This section describes a search among 8 crystals of space group P3m1 that contain sulfur for a band gap of 2.3 eV, with a tolerance of 0.1 eV. Calculations are performed with HSE06 in VASP, one candidate at a time. Relaxed structures from PBEsol served as input for the calculations reported here. For all candidates, the mean atomic mass is available in advance, as listed below.

\begin{tabular}{lr}
\hline
candidate & mean atomic mass (u) \\
\hline
HfSnSO & 86 \\
Mg3Cd3Se5S & 70 \\
Hg5PbS6 & 117 \\
Cd3PbSeS3 & 90 \\
Cd4TeSe2S & 96 \\
Cd5PbS6 & 80 \\
Zn5PbS6 & 61 \\
Mg4TeS3 & 40 \\
\hline
\end{tabular}

Candidates are selected using a trend found in earlier results for crystals of space group P3m1 that contain sulfur: those with a higher mean atomic mass mostly have a smaller band gap. The first candidate is Cd5PbS6, for which a band gap of 2.1 eV is obtained. The last result falls short of the target. A candidate with a lower mean atomic mass is therefore calculated: Mg3Cd3Se5S (70 u), which yields 2.3 eV. With this result inside the tolerance, the crystal is identified as the one sought, after two runs.